### Finding a crystal with a target bulk modulus among crystals of space group R-3m

Suppose we need a crystal with a bulk modulus of 41.9 GPa, within 4.0 GPa, and we have 14 crystals of space group R-3m to choose from. The bulk modulus is calculated with PBEsol in VASP, one candidate at a time. We can draw on earlier calculations here, since they give the volume per atom of every candidate. The table that follows summarizes them.

```
candidate  volume per atom (Å³)
Mg4AlIn3                  22.05
RbBiS2                    28.03
LiSbS2                    19.75
CdPbTe2                   30.09
KYS2                      25.05
NaAgBr2                   24.41
Ni3O2                     10.79
NaScSe2                   22.47
Hf2AlC                    16.25
Sn2SO3                    16.49
CdPb3S4                   24.10
Li4BrN                    13.41
CdHgO2                    16.45
Ta2Al3Cu                  14.74
```

To choose among the candidates, we rely on earlier results for crystals of space group R-3m. In those, a larger volume per atom has mostly been accompanied by a lower bulk modulus. To get started, we calculate Sn2SO3 and obtain 77.7 GPa. To bring the value down toward the target, we pick a crystal with a larger volume per atom, namely Mg4AlIn3 with 22.05 Å³. It yields 48.1 GPa. Estimate by straight line: volume per atom ≈ 23.21 Å³. Next NaScSe2 (22.47 Å³): 46.7 GPa. Since the result is too high, the next candidate should have a larger volume per atom. CdPb3S4, at 24.10 Å³, gives 65.6 GPa. The result for CdPb3S4 has moved away from the target, against our rule of thumb, which shows that the volume per atom is not all that matters. We continue the search from here. Since the result is too high, the next candidate should have a larger volume per atom. KYS2, at 25.05 Å³, gives 47.0 GPa. This is too high, so we next try a crystal with a larger volume per atom: RbBiS2, whose volume per atom is 28.03 Å³. It gives 41.7 GPa. So this is the crystal we were looking for, with a result close enough to 41.9 GPa. The search took six runs.